### On the biaxial strain in the (110) plane required for a given volume per atom of Fe (I4/mmm)

At which biaxial strain in the (110) plane does the volume per atom of Fe (I4/mmm) come to 10.648 Å³, within 0.020 Å³? Calculations with PBE, carried out in VASP, are used to answer this. Calculations can be carried out only at the following settings: -3.6, -2.4, -1.2 and 0 %.

The initial calculation at -3.6 % yields 10.374 Å³. The current value is too low. It is known that stretching a crystal usually gives it more volume, so the search continues with -2.4 %, which yields 10.515 Å³.

Drawing a straight line through the last two points puts the target near -1.3 %. The next run is therefore made at -1.2 %, the nearest available setting, and gives 10.645 Å³. The target is thus met within the tolerance, and the search concludes after three runs.